Among 12 films with (001) faces, one with an ionisation energy of 7.051 eV within 0.100 eV is the goal. We compute the ionisation energy candidate by candidate with HSE06 in VASP. A prior relaxation with PBEsol supplies the crystal structures for these calculations.

The following table reports the band gap of each candidate as known from earlier calculations.

\begin{tabular}{lrrr}
\hline
candidate & crystal structure & film & band gap (eV) \\
\hline
NiWO4(001) & P2/c & 7.4 Å & 3.2 \\
GeSnO4(001) & P-42\_1m & 12.2 Å & 1.7 \\
KF(001) & rock salt & 16.0 Å & 6.7 \\
MnWO4(001) & P2/c & 5.0 Å & 4.1 \\
ZrGeO4(001) & I4\_1/a & 7.9 Å & 5.6 \\
PbSe(001) & rock salt & 18.5 Å & 1.1 \\
CaBr2(001) & Pnnm & 4.3 Å & 6.0 \\
HfNb2O6(001) & P4\_2/mnm & 4.5 Å & 3.0 \\
Zn3W3S4O8(001) & – & 7 Å, S at the surface & 2.8 \\
Na2AgCl3(001) & – & 8 Å, Na at the surface & 3.5 \\
CsTlCl2(001) & – & 14 Å, Tl at the surface & 4.5 \\
TiO2(001) & Pbcn & 12.2 Å & 3.9 \\
\hline
\end{tabular}

Among films with (001) faces, a larger band gap mostly goes with a higher ionisation energy, as earlier results show. The search uses this to pick candidates.

For the first candidate, Zn3W3S4O8(001), the calculation gives 7.508 eV.

Too high, so we pick a crystal with a smaller band gap. The choice is GeSnO4(001), at 1.7 eV, which gives 7.106 eV.

This crystal fits the target of 7.051 eV, and the search concludes after two runs in total.